Minimum direct gap among crystals of space group R3m

Using LDA in GPAW 26.7.0, we calculate the minimum direct gap of 9 crystals of space group R3m one by one until we find a minimum direct gap of 1.349 eV within 0.090 eV. Each crystal structure was first relaxed with PBE, and the calculations started from these geometries.

Below is the mean atomic mass of each candidate, known before the search starts.

| candidate | mean atomic mass (u) |
|---|---|
| RbLiTa2O6 | 55.03 |
| GaAlAs2 | 61.64 |
| HfSiC2 | 57.65 |
| Zr3Ti2Pb5O15 | 65.82 |
| TiSiC2 | 24.99 |
| Cu3TeS3Cl | 56.23 |
| ZrSiC2 | 35.83 |
| GeSnTeSe | 99.48 |
| SiC3 | 16.03 |

What we know from crystals of space group R3m is that a higher mean atomic mass tends to come with a smaller minimum direct gap. The choice of candidates follows from this.

We start with ZrSiC2 and obtain 0.962 eV. The result is below target, so TiSiC2, with a lower mean atomic mass of 24.99 u, is next. It gives 1.315 eV. That makes it the crystal we set out to find.